At which thickness of a film with (11-20) faces would the mean nearest-neighbour distance of LaYAl6 (P-6m2) come to 2.8267 Å, within 0.0008 Å? This was determined by PBEsol calculations in the unnamed code. Only the settings 6.4, 9.6, 12.9 and 16.1 Å were available for the runs.

At 12.9 Å, the first run gave 2.8247 Å. The value was below the target. Since one run gave no direction, a second run followed at 9.6 Å, giving 2.8180 Å. The previous step moved away from the target, so the search turned to 16.1 Å, on the other side. This gave 2.8267 Å. The tolerance was met at this point, and the search ended.